## Finding the share of Y replaced by Lu that gives Y2O3 (R-3c) a chosen Young's modulus

MACE-MPA-0+D3(BJ) calculations in MACE 0.3.16 are used to find the share of Y replaced by Lu at which the Young's modulus of Y2O3 (R-3c) equals 177.3 GPa to within 3.0 GPa. Runs are available at 0, 25, 50, 75 and 100 % and at no other settings.

Starting at 75 %, we get a result of 196.4 GPa.

The result is too high, but a single run says nothing about which way to go. A second run at 50 % gives 183.7 GPa.

The change was in the right direction but too small. Going further, to 0 %, gives 156.6 GPa.

We next run at 25 %, which lies between 0 % and 50 %, since the target falls between their results. The outcome is 168.6 GPa.

The search ends without a match. The target of 177.3 GPa falls between the results of 25 % and 50 %, which are adjacent among the available settings, yet neither comes within the tolerance. Of the two, 50 % is closer, at 183.7 GPa, and linear interpolation puts the target near 39 %.

The table below lists every run described above, in the order in which it was made.

```
share replaced (%)	Young's modulus (GPa)
75	196.4
50	183.7
0	156.6
25	168.6
```